# Finding the biaxial strain in its plane that gives Bi5SbTe8Se (single layer) the wanted mean nearest-neighbour distance

I searched for the biaxial strain in its plane that gave Bi5SbTe8Se (single layer) a mean nearest-neighbour distance of 3.0570 Å within 0.0020 Å, calculating each setting with PBEsol in VASP 6.6.1. The set of settings open to calculation was -2, -1, 0, +1 and +2 %, and nothing else.

I started at 0 %, which gave 3.0411 Å. The result so far was too low, and stretching a crystal usually moves its atoms apart. That pointed to +2 % as the next setting, which gave 3.0576 Å. The result was within the tolerance, which ended the search after two runs. By interpolation between the runs, the value of exactly 3.0570 Å corresponded to roughly +1.93 %.